## Searching among crystals of space group R-3m for a given maximum zone-centre phonon frequency without LO shift

Among 10 crystals of space group R-3m, one is sought whose maximum zone-centre phonon frequency without LO shift equals 463 cm⁻¹ to within 20 cm⁻¹. Candidates are calculated one by one with SevenNet-l3i5 in SevenNet. Earlier calculations provide the following bulk modulus for the candidates.

```
candidate,bulk modulus (GPa)
GeSnS2,58.99
TaCrC2,309.08
AlAgTe2,49.25
Mg2Pt3O8,117.46
ZrGeN2,186.43
Al4Co,98.10
Cs4NbGaBr12,6.91
TiCrC2,251.09
Hf8C5,166.38
Ti4Cr2AlSn,154.43
```

For crystals of space group R-3m, earlier results indicate that the maximum zone-centre phonon frequency without LO shift is mostly higher where the bulk modulus is higher. This serves as a guide.

TiCrC2 is calculated first and gives a maximum zone-centre phonon frequency without LO shift of 641 cm⁻¹. The value lies above the target. Next comes Ti4Cr2AlSn, which has a lower bulk modulus, namely 154.43 GPa, and gives 350 cm⁻¹. Joining the last two results by a straight line gives a bulk modulus of about 191.96 GPa for the target. ZrGeN2, whose bulk modulus is 186.43 GPa, is the nearest remaining choice and gives 476 cm⁻¹. This is the crystal sought. The search ends after three runs.